Our question: at what biaxial strain in the (110) plane does the strain normal to the plane of GaAlAs2 (P-4m2) reach -1.36 %, within 0.30 %? We answer it with PBE calculations in VASP 6.6.1. Keep in mind that we cannot pick any setting we like. Runs exist for -3, -1.5, +1.5 and +3 % and nothing else.

The first run is at -3 %. It gives 2.62 %.

We are too high at the moment. Recall that a crystal that is stretched in a plane usually gets thinner across it. This points us to -1.5 %, which gives 1.31 %.

A linear estimate from the last two runs puts the target near +1.6 %. We take the closest setting we have, +1.5 %. The result is -1.36 %.

This is within the tolerance, and the search ends. In total we made three runs.

For reference, the next table repeats each run from the text above, in the sequence in which the runs were carried out.

\begin{tabular}{lr}
\hline
strain (\%) & normal strain (\%) \\
\hline
-3 & 2.62 \\
-1.5 & 1.31 \\
1.5 & -1.36 \\
\hline
\end{tabular}